I wanted to find the pressure at which ScAlGa2N4 (P3m1) has a lattice parameter a of 3.219 Å, give or take 0.004 Å, and used WC in GPAW to get there. I can only run the calculations at 0, 4, 8 and 16 GPa, so the answer has to come from one of those settings.

At 0 GPa the first calculation gives 3.259 Å. At this point the value is too high. Since pressure usually shortens the lattice parameters, I moved to 8 GPa, which gave 3.218 Å. That is within the tolerance, so I stopped there.